Looking through crystals that contain scandium for a given band gap

I used PBE in CP2K to find which of 13 crystals that contain scandium reaches a band gap of 1.83 eV. The tolerance was 0.10 eV, and each run covered one candidate. Before these calculations, the structures were relaxed with PBEsol. The candidates and their known mean atomic mass:

| candidate | mean atomic mass (u) |
|---|---|
| Y2Sc2InN5 (R-3m) | 45.26 |
| Sc5AlN6 (Cm) | 27.98 |
| YScAl2O6 (P2_1/c) | 28.38 |
| ScAg (CsCl type) | 76.41 |
| ScAl2InN4 (P4/mmm) | 33.72 |
| Sc2GaBiN4 (C2/m) | 53.08 |
| Sc3Al5N8 (Pm) | 23.86 |
| ScTe (rock salt) | 86.28 |
| Sc2Ni2SnTe (R3m) | 75.60 |
| Sc4ZnGa2Ru (R-3m) | 60.72 |
| YSc2AlN4 (Cm) | 32.73 |
| LuScMn2O6 (P-3m1) | 42.58 |
| Sc6CdB2Sb (P4/mmm) | 52.55 |

I went by a trend seen in earlier results for crystals that contain scandium. Those with a higher mean atomic mass mostly have a smaller band gap.

The search began with LuScMn2O6. That gives 0.00 eV.

This falls short. Sc3Al5N8 has a lower mean atomic mass, 23.86 u, so I tried it next. It gives 3.31 eV.

From the last two runs, a linear estimate gives a mean atomic mass of roughly 32.23 u. YSc2AlN4 has 32.73 u, the nearest of those left. The result is 0.26 eV.

The last two results, on a straight line, reach the target at a mean atomic mass near 28.16 u. Among the candidates left, Sc5AlN6 is nearest with 27.98 u. It comes out at 0.70 eV.

I stopped the search after four runs without a match. We were aiming for 1.83 eV. The results and the search rule put the wanted mean atomic mass between 23.86 u and 27.98 u. No candidate left untried has a mean atomic mass in that window. The closest was Sc5AlN6, with 0.70 eV.